Biaxial strain in its plane and the mean nearest-neighbour distance of Bi2TeSe2 (single layer)

The task is to find the biaxial strain in its plane at which the mean nearest-neighbour distance of Bi2TeSe2 (single layer) reaches 2.9060 Å, within 0.0010 Å. LDA calculations in GPAW 26.7.0 provide the answer. We can run calculations only at -1.6, -0.8, 0, +0.8 and +1.6 %.

The search begins at 0 %, which gives 2.9024 Å. The current result is too low, and stretching a crystal usually moves its atoms apart. The search therefore tries +1.6 % next and obtains 2.9152 Å. From the last two runs, a linear estimate gives about +0.45 %. The closest setting is +0.8 %, and it gives 2.9087 Å. The available settings do not include one that hits the target. Settings 0 % and +0.8 % are adjacent and their results enclose 2.9060 Å, but both miss the tolerance. Setting +0.8 % gives the closer value, 2.9087 Å. A straight line through the two results crosses the target at about +0.46 %.